For 10 crystals of space group Pmm2, PW91 calculations in VASP determine the band gap one crystal at a time until one matches 0.54 eV within 0.08 eV.

From earlier calculations, the volume per atom of every candidate is known:

```json
[
  {"candidate": "YAlAsP", "volume per atom (Å³)": 27.06},
  {"candidate": "PtIr5W6", "volume per atom (Å³)": 15.33},
  {"candidate": "Si2GeSn", "volume per atom (Å³)": 24.69},
  {"candidate": "HfTiPb2O6", "volume per atom (Å³)": 13.89},
  {"candidate": "TiSnPb2O6", "volume per atom (Å³)": 13.76},
  {"candidate": "AlTlAsP", "volume per atom (Å³)": 25.75},
  {"candidate": "YScAl2N4", "volume per atom (Å³)": 10.93},
  {"candidate": "AlInAsP", "volume per atom (Å³)": 24.82},
  {"candidate": "AlGa3SbAs3", "volume per atom (Å³)": 25.13},
  {"candidate": "AlGaIn2SbAs3", "volume per atom (Å³)": 28.01}
]
```

For crystals of space group Pmm2, earlier results link a larger volume per atom to a smaller band gap in most cases, and the choice of the next candidate follows this trend.

For AlInAsP, the first candidate, the calculation yields 0.88 eV.

To bring the value down, the next candidate is YAlAsP, with a larger volume per atom of 27.06 Å³. It gives 0.58 eV.

That matches the target of 0.54 eV within the tolerance, and the search ends after two runs.